### Screening crystals that contain copper by formation energy

Among 10 crystals that contain copper, we look for a crystal whose formation energy equals -0.17 eV/atom within 0.04 eV/atom. Each candidate is calculated in turn with PBE in SIESTA 5.4.2. The table below lists the mean atomic mass of each candidate, which is known beforehand.

```
candidate             mean atomic mass (u)
CuAg2Sn (Heusler)                    99.50
LaCu2Ge2 (I4/mmm)                    82.25
Cu2GePbO4 (P-3m1)                    58.86
Co2NiCu (P-6m2)                      60.03
Li3Cu2Cl5 (C2/m)                     32.52
Al3CuAg3Pt (P4mm)                    82.90
Cu3Pt (Cu3Au type)                   96.43
KInCu (half-Heusler)                 72.49
MnAlCoCu (P4mm)                      51.10
CuAg2Sn (P-6m2)                      99.50
```

Earlier results for crystals that contain copper show that those with a higher mean atomic mass mostly have a higher formation energy, and this trend guides the choice among the candidates.

The first candidate, Cu3Pt, gives -0.12 eV/atom. The value exceeds the target, and we choose Al3CuAg3Pt, whose mean atomic mass is lower at 82.90 u. It gives -0.20 eV/atom. The result identifies this crystal as the one sought.